Step by step: choosing the pressure for a wanted mean nearest-neighbour distance in Al7Co2Cu3Ru2 (P4mm)

Suppose we need the mean nearest-neighbour distance of Al7Co2Cu3Ru2 (P4mm) to be 2.521 Å, to within 0.003 Å. At which pressure does that happen? Calculations with PET-OMat-S in UPET 0.3.1 can tell us. For this question, the allowed settings are 0, 3, 6, 9 and 12 GPa. A run at any other setting is not possible.

Our first try is at 0 GPa, and it gives 2.535 Å. So far the value is too high. Since pressure usually brings the atoms closer together, the next setting should lie on the side this points to, so we try 6 GPa. It gives 2.506 Å. From the last two runs, a linear estimate puts the target at roughly 2.9 GPa. We take 3 GPa, the nearest available setting, and obtain 2.519 Å. This result is close enough to the target of 2.521 Å, and the search stops here after three runs.